# Among crystals that contain cadmium, a crystal with the right effective electron mass

This search aims to find which of 11 crystals that contain cadmium reaches an effective electron mass of 0.29 mₑ, to within 0.01 mₑ. The calculations use PBEsol in VASP, one crystal after another.

What earlier calculations tell us about the band gap of the candidates is summarised in this table.

```
candidate             band gap (eV)
Mg5Cd3S8 (P-42m)               2.29
Mg4ZnCd3Te8 (R3m)              1.26
Cd3Se2S (Cm)                   0.62
Na6CdI8 (Fm-3m)                2.55
MgCdW2O8 (P2)                  3.11
Mg3Cd3SeS5 (Cm)                1.81
Mg5Cd6HgTe6S6 (P31m)           0.44
MnCd2S3 (I-4m2)                0.97
Zn2Cd3Se2S3 (R3m)              1.04
Rb2CdI4 (I4/mmm)               1.62
GaInCdSe4 (I-4)                1.05
```

For crystals that contain cadmium, previous calculations show that those with a larger band gap usually also have a larger effective electron mass, and the search makes use of this trend.

The first candidate is Mg3Cd3SeS5, and its effective electron mass comes out at 0.18 mₑ.

The result falls short, which calls for a crystal with a larger band gap. The choice falls on Mg5Cd3S8, at 2.29 eV, and the calculation gives 0.22 mₑ.

That is too low, so the next candidate should have a larger band gap: Na6CdI8, with 2.55 eV. It gives 0.41 mₑ.

After three runs, the search ends without a match. Judging by the results gathered so far and the rule that steered the search, the crystal we are looking for should have its band gap somewhere between 2.29 eV and 2.55 eV, yet none of the candidates still untried falls in that window. The nearest result came from Mg5Cd3S8, at 0.22 mₑ.